We search 15 crystals that contain beryllium for a Debye temperature of 274.4 K. The tolerance is 20.0 K. Candidates are calculated one after the other with PBEsol in VASP 6.6.1.

The known mean atomic masses of the candidates are as follows.

| candidate | mean atomic mass (u) |
|---|---|
| ZrBeSi (P6_3/mmc) | 43 |
| Be4CdSe3S2 (I-4m2) | 45 |
| Be2TeSe (I-42d) | 56 |
| Be2Cd3TeS4 (I-4m2) | 61 |
| Be4SeS3 (P-43m) | 26 |
| Be2SiSnSbAs3 (P1) | 64 |
| Zn2Be2SeS3 (P3m1) | 40 |
| BeAuSb (P6_3mc) | 109 |
| Be5CdTe6 (P31m) | 77 |
| BeS (wurtzite) | 21 |
| Be2SiSnSb2As2 (P1) | 70 |
| MgBeHg2Te4 (P3m1) | 118 |
| Be3CdSeS3 (P3m1) | 39 |
| ZnBeCdTe3 (Cc) | 95 |
| ZnBeCdTe3 (P3m1) | 95 |

Among crystals that contain beryllium, those with a higher mean atomic mass mostly have a lower Debye temperature, according to earlier results. The search uses this trend.

The search begins with BeS, which gives 707.8 K.

Too high, so a crystal with a higher mean atomic mass is tried: ZnBeCdTe3 (Cc), at 95 u, which gives 222.5 K.

Below the target, the search moves to a lower mean atomic mass and takes Be5CdTe6 (77 u). This gives 284.9 K.

The tolerance is met. The search is complete after three runs.